## Tuning the mean nearest-neighbour distance of Al3AsP2 (P3m1) by biaxial strain in the (0001) plane

At which biaxial strain in the (0001) plane does the mean nearest-neighbour distance of Al3AsP2 (P3m1) reach 2.399 Å, within 0.001 Å? Calculations with SevenNet-0 in SevenNet answer this. Calculations can be run at 0, +0.8, +1.6 and +2.4 % only.

The search starts at +0.8 %, with a result of 2.394 Å. The value so far is too low. Since stretching a crystal usually moves its atoms apart, the next run uses +2.4 %, which gives 2.402 Å. A straight line through the last two runs reaches the target at about +1.80 %. The nearest available setting, +1.6 %, gives 2.398 Å. This is within the tolerance. The search is complete after three runs.